At which pressure does the mean nearest-neighbour distance of NaCoO2 (R-3m) reach 1.982 Å, within 0.003 Å? We answer this with a series of SCAN calculations in GPAW. Because the runs could be performed only at 0, 5, 10, 15 and 20 GPa, the search for the wanted value is restricted to these settings.

The search opens with a run at 0 GPa, which gives 2.030 Å.

The value so far was too high. Because pressure usually brings the atoms closer together, the next run used 5 GPa, which gave 2.013 Å.

Drawing a straight line through the last two results places the target near 14.1 GPa. The run at 15 GPa, the nearest possible setting, gives 1.984 Å.

The value is therefore acceptable, and the search concludes after three runs in total.